We search 12 crystals of space group C2/m for a crystal with a volume per atom of 14.2 Å³, accepting deviations up to 0.1 Å³. Each candidate is calculated separately with PBE+U in SIESTA.

For every candidate the mean atomic mass is known in advance, and it is given in the table below.

| candidate | mean atomic mass (u) |
|---|---|
| Ca2ZrTiO6 | 31.5 |
| La2YCu3O6 | 54.4 |
| LaAl2Cu3O6 | 40.0 |
| YAl2Cu3O6 | 35.8 |
| TaNbO5 | 50.6 |
| ScAlCu2O4 | 32.9 |
| NaAuO2 | 63.0 |
| ScInCu2O4 | 43.9 |
| VPO5 | 23.1 |
| La2AlCu3O6 | 49.3 |
| VZn2AsO7 | 33.5 |
| AlInCu2O4 | 41.6 |

Earlier results for crystals of space group C2/m show that those with a higher mean atomic mass mostly also have a larger volume per atom, and this guides the choice of the next candidate.

As the first candidate we take VPO5. Its volume per atom comes out at 12.2 Å³.

Since the result lies below the target, we turn to a crystal with a higher mean atomic mass, namely YAl2Cu3O6 at 35.8 u. It gives 12.0 Å³.

The calculation for YAl2Cu3O6 does not follow the rule of thumb and leaves the value further from the target. The mean atomic mass is therefore not the sole factor, and the search continues. To raise the value toward the target, a crystal with a higher mean atomic mass is chosen next: TaNbO5, at 50.6 u, which gives 14.1 Å³.

Since the value falls inside the tolerance, the search ends here with this crystal as the one sought.